Pressure and the minimum optical phonon frequency of SrF2 (fluorite)

At which pressure does the minimum optical phonon frequency of SrF2 (fluorite) reach 287.86 cm⁻¹, within 4.00 cm⁻¹? PBE calculations in SIESTA 5.4.2 are used to find out. Runs are available only at 0, 3, 6 and 12 GPa.

The search starts at 0 GPa, where the value is 208.61 cm⁻¹. With the first run at an end of the range and its result too low, the remaining candidates lie on one side. 6 GPa is run next and gives 248.03 cm⁻¹. A straight line through the last two runs reaches the target at about 12.1 GPa. The nearest available setting, 12 GPa, gives 285.54 cm⁻¹. This meets the target of 287.86 cm⁻¹ within the allowed deviation. No further runs are needed.